**Finding the biaxial strain in the (0001) plane that gives Li2NbOsO6 (R3) a chosen density**

For Li2NbOsO6 (R3), which biaxial strain in the (0001) plane gives a density of 6.478 g/cm³, within 0.020 g/cm³? We answer this with calculations in Quantum ESPRESSO, using LDA. Calculations can be run only at the following settings: -2.4, -1.2, 0, +1.2 and +2.4 %.

A first calculation at 0 % yields 6.526 g/cm³.

As things stand the result is too high. We know that stretching a crystal usually lowers its density, and this points towards +2.4 %. That setting gives 6.355 g/cm³.

A straight line through the last two runs reaches the target at about +0.7 %. The nearest available setting is +1.2 %, which gives 6.441 g/cm³.

The search ends without a setting that fits. Between 0 % and +1.2 %, which sit next to each other among the available settings, the results bracket 6.478 g/cm³ but both miss the tolerance. The nearer one is +1.2 %, giving 6.441 g/cm³, and a straight-line estimate places the target at about +0.7 %.

The table below lists every run described above, in the order in which it was carried out.

```
strain (%)  density (g/cm³)
0                     6.526
2.4                   6.355
1.2                   6.441
```